Target: a strain normal to the plane of 2.901 % for SrTiMnSe4 (Imma), within 0.300 %, set by biaxial strain in the (001) plane. Runs use PET-OMat-S in UPET. Runs can be performed at -3, -1.5, +1.5 and +3 % and at no other setting.

First run: +3 %, with −2.835 %. The value so far is too low. Since a crystal that is stretched in a plane usually gets thinner across it, the next setting is −1.5 %, which gives 1.451 %. The last two runs, joined by a straight line, reach the target at about −3.0 %. The run at −3 %, the nearest setting, yields 2.804 %. The target 2.901 % is met within the tolerance, which ends the search after three runs.

All runs described above, in order of execution:

| strain (%) | normal strain (%) |
|---|---|
| 3 | −2.835 |
| −1.5 | 1.451 |
| −3 | 2.804 |